Sought is the biaxial strain in the (001) plane at which Si3Ge4C (Cm) has a mean nearest-neighbour distance of 2.1708 Å, within 0.0010 Å. Calculations with PBEsol in GPAW 26.7.0 are used. Runs are restricted to -3.6, -2.4, -1.2 and 0 %, and no other settings can be used.

The calculation at 0 % yields 2.1808 Å. It is known that stretching a crystal usually moves its atoms apart. With the current value too high, -1.2 % was therefore chosen next, and 2.1712 Å was obtained. This result lies within the tolerance of the target value, so no further runs were made.